# The minimum direct gap of crystals of space group Pnnm and the choice of a candidate

Among 11 crystals of space group Pnnm, a crystal is sought whose minimum direct gap is 1.0 eV, within 0.2 eV. Each candidate is calculated in turn with r2SCAN, using VASP.

The mean atomic mass is already known for each candidate and is listed below.

```
candidate  mean atomic mass (u)
CaBr2                     66.63
CaF2                      26.02
CdCl2                     61.10
GaHO2                     25.68
RuS2                      55.06
CaCl2                     36.99
Cs2O                      93.94
OsS2                      84.78
RuSb2                    114.86
OsSb2                    144.58
CaI2                      97.96
```

Within crystals of space group Pnnm, earlier data show that crystals with a higher mean atomic mass mostly have a smaller minimum direct gap. This is used to direct the search.

Starting with CdCl2, the result is 3.4 eV. As the value is above the target, CaI2 is tried next, having a higher mean atomic mass (97.96 u). It yields 4.0 eV. Against the rule of thumb, CaI2 lies further from the target. Other factors besides the mean atomic mass evidently play a part, and the search goes on. As the value is above the target, OsSb2 is tried next, having a higher mean atomic mass (144.58 u). It yields 0.9 eV. This crystal fulfils the requirement. No further candidates are examined.